The question is which of 12 crystals of space group P4/mmm has a mean nearest-neighbour distance of 2.8390 Å, within 0.0300 Å. The mean nearest-neighbour distance is calculated with LDA in VASP 6.6.1, one candidate at a time. The following table lists the candidates with their previously known mean atomic masses.

```
candidate   mean atomic mass (u)
In4CuPd                    104.9
Ba2NbBiO6                   67.3
Rb2LiBiCl6                  60.0
BaSrTiSnO6                  48.8
Lu2MnAlO6                   52.8
ScZnAu6                    161.5
Fe2Ni4SiGe                  55.9
Mn3FePt12                  160.1
Sr2HfTiO6                   49.8
WClO2                       62.8
Zr2HfFe                    104.2
Ca2ZrPbO6                   47.5
```

For crystals of space group P4/mmm, earlier calculations indicate that the mean nearest-neighbour distance is mostly larger where the mean atomic mass is higher. The search made use of this.

1. A calculation for Ba2NbBiO6, the first candidate, yields 2.2460 Å.
2. As the value is below the target, Mn3FePt12 is chosen next for its higher mean atomic mass of 160.1 u, and it gives 2.7118 Å.
3. The result lies below the target, and the search moves to a higher mean atomic mass. For ScZnAu6 (161.5 u) the calculation yields 2.8490 Å.

Its result meets the target of 2.8390 Å within the tolerance, which identifies it as the crystal sought.